Which of 8 crystals of the NiAs type has a lattice parameter a of 4.0415 Å, within 0.0300 Å? The lattice parameter a is calculated for one candidate at a time, with SevenNet-0 in SevenNet.

The table below gives the known mean atomic mass of every candidate.

| candidate | mean atomic mass (u) |
|---|---|
| CuSe | 71 |
| ZrN | 53 |
| AlP | 29 |
| CrSb | 87 |
| CdS | 72 |
| VP | 41 |
| NiS | 45 |
| FeSe | 67 |

Earlier results for crystals of the NiAs type show that those with a higher mean atomic mass mostly have a larger lattice parameter a. This trend guided the choice of candidates.

1. AlP is calculated first. Its lattice parameter a comes out as 3.5915 Å.
2. This falls short of the target. NiS is chosen next, since its mean atomic mass of 45 u is higher. The result is 3.4335 Å.
3. The result for NiS moved away from the target. This goes against the rule of thumb. The mean atomic mass is not all that counts. The search continues. Since the result is too low, we move to CrSb, whose mean atomic mass of 87 u is higher. Its result is 4.0382 Å.

This crystal is therefore the one sought.